**Selection of films that contain titanium with a given density of states near the Fermi level**

Which of 11 films that contain titanium has a density of states near the Fermi level of 0.901 states/eV per atom, within 0.040 states/eV per atom? The density of states near the Fermi level is calculated with PBEsol in GPAW 26.7.0, one candidate at a time.

For each candidate, the mean nearest-neighbour distance from earlier calculations is given in the table.

```json
[
  {"candidate": "Ti2NbAl3(10-10)", "crystal structure": "P-3m1", "film": "7.8 Å", "mean nearest-neighbour distance (Å)": 2.6541},
  {"candidate": "HfTiSi4(010)", "crystal structure": "Amm2", "film": "7.2 Å", "mean nearest-neighbour distance (Å)": 2.4912},
  {"candidate": "Ti3V2C5(001)", "crystal structure": "–", "film": "11 Å, V at the surface", "mean nearest-neighbour distance (Å)": 2.0348},
  {"candidate": "HfTi2Nb3C6(100)", "crystal structure": "C2/m", "film": "13.3 Å", "mean nearest-neighbour distance (Å)": 2.1498},
  {"candidate": "TiNb2(001)", "crystal structure": "–", "film": "10 Å, Ti at the surface", "mean nearest-neighbour distance (Å)": 2.7635},
  {"candidate": "TiNiSi2(001)", "crystal structure": "Pmmn", "film": "4.8 Å", "mean nearest-neighbour distance (Å)": 2.3572},
  {"candidate": "TiB(001)", "crystal structure": "Pnma", "film": "9.1 Å", "mean nearest-neighbour distance (Å)": 2.0147},
  {"candidate": "TiMo2Si6(001)", "crystal structure": "C222", "film": "19.4 Å", "mean nearest-neighbour distance (Å)": 2.5067},
  {"candidate": "TiNbSi2(100)", "crystal structure": "–", "film": "7 Å, Nb at the surface", "mean nearest-neighbour distance (Å)": 2.6153},
  {"candidate": "HfTi2(11-20)", "crystal structure": "P-6m2", "film": "9.3 Å", "mean nearest-neighbour distance (Å)": 2.7378},
  {"candidate": "HfTiCrN3(010)", "crystal structure": "Imm2", "film": "6.5 Å", "mean nearest-neighbour distance (Å)": 2.0764}
]
```

For films that contain titanium, earlier results indicate that the density of states near the Fermi level is mostly higher where the mean nearest-neighbour distance is larger. The choice of candidates follows this. Starting with TiNb2(001), the result is 1.292 states/eV per atom. This is too high, so a crystal with a smaller mean nearest-neighbour distance is next: HfTiSi4(010), with a mean nearest-neighbour distance of 2.4912 Å. It gives 0.657 states/eV per atom. Joining the last two results by a straight line gives about 2.5958 Å as the mean nearest-neighbour distance for the target. TiNbSi2(100), with 2.6153 Å, is nearest among those left and gives 0.656 states/eV per atom. Against the rule of thumb, the value for TiNbSi2(100) departs from the target. The mean nearest-neighbour distance is therefore only a partial guide, and the search continues. Being below the target, this calls for a larger mean nearest-neighbour distance. HfTi2(11-20), at 2.7378 Å, gives 1.556 states/eV per atom. A straight line through the last two results puts the target at a mean nearest-neighbour distance of about 2.6486 Å. Of the remaining candidates, Ti2NbAl3(10-10) comes nearest (2.6541 Å) and gives 0.889 states/eV per atom. With a result inside the tolerance, this is the crystal sought, found after five runs.